## Reaching a target band gap in BP (zinc blende) by adjusting the strain along [110] under uniaxial stress

For BP (zinc blende), the aim is a band gap of 2.067 eV, within 0.009 eV. The strain along [110] under uniaxial stress is varied, and each setting is calculated with GFN1-xTB in tblite. Calculations are available only at -1.5, -1, -0.5 and 0 %.

Starting at 0 %, the calculation returns 2.084 eV. The first run used an extreme setting, and its value was too high. Only settings on one side therefore remain. The next run uses -1 %. It gives 1.992 eV. The target is enclosed by the runs at -1 % and 0 %. The setting -0.5 % lies between these and is tried next. It yields 2.039 eV. The neighbouring settings -0.5 % and 0 % bracket the target of 2.067 eV. Neither result lies within the tolerance. The closer of the two is 0 %, with 2.084 eV. A straight line between the two results reaches the target at about -0.19 %.